At what strain along [010] under uniaxial stress does the density of ReW3 (Immm) reach 19.66 g/cm³, to within 0.01 g/cm³? In this example we answer that question with r2SCAN calculations in VASP. Only the following settings are available for the runs: -1.6, -0.8, 0, +0.8 and +1.6 %.

Starting at 0 %, we obtain 19.54 g/cm³.

So far the value is too low. Since stretching a crystal usually lowers its density, the next setting to try is −0.8 %, which gives 19.60 g/cm³.

Using a linear estimate based on the last two runs, the target should lie at about −1.60 %. We try −1.6 %, the nearest available setting, which gives 19.66 g/cm³.

This is near enough to 19.66 g/cm³, so we stop after three runs.